Determination of the pressure yielding a specified density for Ni3Cu3Sn2 (R3m)

The question is at which pressure the density of Ni3Cu3Sn2 (R3m) comes to 9.59 g/cm³, within 0.02 g/cm³. It was answered by calculations with MACE-MPA-0 using MACE. No settings other than 0, 1.5, 3, 4.5 and 6 GPa can be used in the calculations.

At 0 GPa, the first calculation yielded 9.21 g/cm³.

The result up to this point was too low. This, together with the fact that pressure raises the density, led to 1.5 GPa being calculated next, and 9.31 g/cm³ was obtained.

By a linear estimate, the target is reached at about 5.7 GPa. The run at the nearest setting, 6 GPa, yielded 9.58 g/cm³.

The value agrees with the target of 9.59 g/cm³ within the tolerance, and the search was therefore stopped after three runs.